The task is to identify which of 13 crystals of space group Cm that contain sulfur has a minimum direct gap of 0.265 eV, within 0.050 eV. The minimum direct gap is calculated with PBE in CP2K, one candidate at a time. Prior to these calculations, all structures were relaxed with PBE+D3(BJ). The following table gives the known mean atomic mass for every candidate.

```
candidate   mean atomic mass (u)
ZrHfSe2S2                   82.0
WMo3Se3S5                   72.4
Ta2BiPS4O4                  66.2
Hf4PtSe2S8                  88.2
W2MoSe2S4                   83.3
W3MoSe3S5                   87.1
ZrHf3Se7S                  101.0
Hf2SnSe3S3                  89.9
Mo4SeS7                     57.3
PtSn2SeS5                   74.6
HfW2Se2S4                   92.5
WMo2S6                      63.1
WMoSe2S2                    83.6
```

For crystals of space group Cm that contain sulfur, earlier results indicate that the minimum direct gap is mostly smaller where the mean atomic mass is higher. This trend is used to choose the next candidate.

1. The first calculation, for ZrHfSe2S2, gives 0.495 eV.
2. Since the result is too high, the search moves to a higher mean atomic mass. The candidate Hf4PtSe2S8, whose mean atomic mass is 88.2 u, gives 0.858 eV.
3. With Hf4PtSe2S8, the result moves in the opposite direction to that suggested by the rule of thumb. The mean atomic mass is clearly not all that counts, and the search continues with the remaining candidates. As the result exceeds the target, the next candidate should have a higher mean atomic mass. ZrHf3Se7S, at 101.0 u, is chosen and yields 0.273 eV.

The search among the crystals is therefore complete, with this crystal meeting the target of 0.265 eV.